The search concerns which of 8 crystals that contain niobium has a bulk modulus of 216 GPa to within 3 GPa. Candidates are evaluated one by one using PET-MAD-S 1.6 in UPET 0.3.1.

The following table lists the candidates together with their mean nearest-neighbour distance, taken from earlier calculations.

```
candidate,mean nearest-neighbour distance (Å)
NbPF (Cmmm),2.2785
Ta2NbSi6 (C222),2.5616
TaNbW2Si6Ge2 (Pc),2.6300
Zr3Nb3C2N4 (P4mm),2.2254
NbMoCN (Pmm2),2.2016
TiNb2C3 (P-3m1),2.2119
TaNbMoP3 (P3m1),2.5004
Ta2Nb3P5 (P-6m2),2.5369
```

For crystals that contain niobium, it is known from earlier results that the bulk modulus is mostly lower where the mean nearest-neighbour distance is larger. This relation is applied when candidates are chosen.

TaNbMoP3 is calculated first and gives 176 GPa. As the result is too low, NbPF is calculated next, its mean nearest-neighbour distance of 2.2785 Å being smaller. It yields 128 GPa. The value obtained for NbPF does not follow the expected trend, suggesting that factors other than mean nearest-neighbour distance play a role. Further candidates are calculated. A smaller mean nearest-neighbour distance is sought next because the value is too low, and NbMoCN, with a mean nearest-neighbour distance of 2.2016 Å, gives 266 GPa. A straight line through the last two results places the target at a mean nearest-neighbour distance of about 2.2295 Å. Of the remaining candidates, Zr3Nb3C2N4 (2.2254 Å) lies closest and gives 214 GPa. Zr3Nb3C2N4 gives 214 GPa and thus meets the target, so no further candidates are calculated after four runs.